The task is to find, among 8 crystals of space group P-3m1, a crystal whose Young's modulus is 59.4 GPa, within 0.6 GPa. Each candidate is calculated in turn with rev-vdW-DF2 as implemented in CP2K.

The table below lists the mean nearest-neighbour distance of the candidates, as obtained in earlier calculations.

| candidate | mean nearest-neighbour distance (Å) |
|---|---|
| CdBi4Te7 | 3.12 |
| HfSnSe4 | 2.72 |
| HfSnS4 | 2.58 |
| Sr2Bi2Se5 | 3.02 |
| Sc2AlN3 | 2.17 |
| Sc4GeTe7 | 2.90 |
| HfSeS | 2.61 |
| TiSeS | 2.51 |

For crystals of space group P-3m1, earlier results indicate that the Young's modulus is mostly lower when the mean nearest-neighbour distance is larger. The search makes use of this. The first candidate is CdBi4Te7, with a Young's modulus of 45.1 GPa. Because this is too low, the search moves to Sr2Bi2Se5, a crystal with a smaller mean nearest-neighbour distance of 3.02 Å. Its result is 59.8 GPa. No further crystals need to be examined, since this one meets the target within the tolerance.